## Search over share of Al replaced by Ga for a chosen lattice parameter a of AlN (zinc blende)

The target is a lattice parameter a of 4.529 Å for AlN (zinc blende), with a tolerance of 0.007 Å. The setting varied is the share of Al replaced by Ga. Each run uses PBE in Quantum ESPRESSO 7.5. Calculations are available only at 0, 25, 50, 87.5 and 100 %.

A first calculation at 100 % yields 4.547 Å. The first run used an extreme setting. Its value was too high. Only settings on one side remain. The next run uses 50 %. It gives 4.477 Å. A linear estimate gives about 87 %. The run is made at 87.5 %, as close as the settings allow. The result is 4.530 Å. The result matches the target of 4.529 Å within the tolerance. No further run is needed.

For reference, the following table gives every run in the order in which it was made.

```
share replaced (%)	a (Å)
100	4.547
50	4.477
87.5	4.530
```